Finding a target ionisation energy among films that contain arsenic

This entry follows a search among 9 films that contain arsenic for an ionisation energy of 5.3 eV, to within 0.1 eV. Each candidate was calculated in turn with WC in SIESTA 5.4.2. Structures were relaxed with PBE first, and the properties were then calculated on those fixed structures with a different method. The band gap of each candidate is known from earlier calculations and listed below.

```
candidate          crystal structure    film  band gap (eV)
In5As2P3(100)                  I-4m2   6.4 Å           0.53
AlBSbAs(11-20)                   R3m   3.9 Å           1.17
Ga2InAs3(11-20)                 P3m1   6.3 Å           0.44
Al2Ga2AsP3(010)                   Cm   9.8 Å           1.51
GaIn2As2N(100)                  Imm2   7.8 Å           0.76
AlInBAs3(11-20)                 P3m1   5.9 Å           0.28
In6Sb3AsP2(10-10)               P31m  13.4 Å           0.47
Ga5Sb4As(100)                   Imm2   4.3 Å           1.10
AgBiAsI(11-20)                  P3m1   8.5 Å           0.61
```

The choice is guided by earlier results for films that contain arsenic. In these, crystals with a larger band gap mostly also have a higher ionisation energy.

The first candidate is GaIn2As2N(100), whose ionisation energy comes out at 4.9 eV. The value falls short, which points to a crystal with a larger band gap. Next is Al2Ga2AsP3(010) (1.51 eV), giving 5.4 eV. This crystal meets the target of 5.3 eV and is the one we wanted. The search took two runs.